## Which of the crystals that contain iodine has the wanted minimum direct gap

This search looks among 9 crystals that contain iodine for a minimum direct gap of 5.490 eV, within 0.100 eV, calculating one candidate at a time with B3PW91 in PySCF. Relaxation of the structures had been done with PBEsol in advance.

The mean atomic mass of each candidate is already known and is listed below.

```
candidate                  mean atomic mass (u)
CsPbI3 (cubic perovskite)                 144.2
KI (rock salt)                             83.0
CsRbIBr (P4/mmm)                          106.3
Pb2SbI (P3m1)                             165.8
CsBaI3 (cubic perovskite)                 130.2
CsSrI3 (cubic perovskite)                 120.2
TlI (CsCl type)                           165.6
Ba2SbI (P3m1)                             130.8
CsRbI2 (P-3m1)                            118.0
```

Earlier results for crystals that contain iodine show that those with a higher mean atomic mass mostly have a smaller minimum direct gap, and this guides the choice.

First, Pb2SbI is calculated, giving 1.132 eV. CsRbIBr follows, as its mean atomic mass of 106.3 u is lower and the last result was too low. The result is 5.445 eV. This matches the target of 5.490 eV within the tolerance, and after two runs the crystal sought has been found.